Finding the pressure that gives AlGa5N6 (Cm) a target lattice parameter a

Here the goal is a lattice parameter a of 11.70 Å for AlGa5N6 (Cm), to within 0.01 Å, by adjusting the pressure. I did the calculations with BLYP+D3(BJ) in SIESTA. The only settings I can do runs at are 0, 2.5, 5 and 7.5 GPa.

At 0 GPa the first calculation gives 11.80 Å. The current value is too high. I went to 5 GPa because pressure usually shortens the lattice parameters, and that run returned 11.70 Å. This is close enough to 11.70 Å, so no further runs were needed.